Using r2SCAN in the unnamed plane-wave code, we calculate the density of MoSi2 (I4/mmm) at several values of the biaxial strain in the (001) plane until it reaches 6.057 g/cm³, within 0.020 g/cm³. Here the available settings are -2.4, -1.2, 0, +1.2 and +2.4 %, and results exist for no others.

We begin at 0 % and obtain 6.303 g/cm³. The result up to now is too high. It is known that stretching a crystal usually lowers its density, so the setting should be changed in that sense, and we therefore try +1.2 %, obtaining 6.179 g/cm³.

Taking the last two runs as points on a straight line puts the target at roughly +2.4 %. Running at +2.4 %, as near to that as the settings allow, gives 6.057 g/cm³. This meets the target of 6.057 g/cm³ within the tolerance, which ends the search.